### Finding a crystal with a given volume per atom among crystals that contain lead

This section identifies which of 11 crystals that contain lead has a volume per atom of 23.8 Å³, within 0.8 Å³. We calculated candidates one by one with PET-OMAD-S in UPET 0.3.1.

The table gives the mean atomic mass, known beforehand for all candidates.

| candidate | structure | mean atomic mass (u) |
|---|---|---|
| PbSe | zinc blende | 143 |
| CdPb3S4 | R-3m | 108 |
| NbRhPb | half-Heusler | 134 |
| Si5GeSnPb | Cm | 67 |
| Na2LiPb | F-43m | 65 |
| BaTi2PbO6 | Amm2 | 54 |
| ScTaPb2S6 | Pmna | 83 |
| MgPb2TeO6 | Fm-3m | 66 |
| Mg3PbS4 | Pm-3m | 51 |
| GePbBi2Te5 | P1 | 148 |
| Mg2PbPBr3 | P4/mmm | 75 |

The choice of candidates followed a trend from earlier results for crystals that contain lead. In these, the mean atomic mass and the volume per atom mostly rise together.

We began with Mg3PbS4, which gives 20.0 Å³. To raise the result, we chose Si5GeSnPb, whose mean atomic mass is higher (67 u). This gives 24.0 Å³. The result lies within the tolerance. This crystal is the one sought for a target of 23.8 Å³, found after two runs.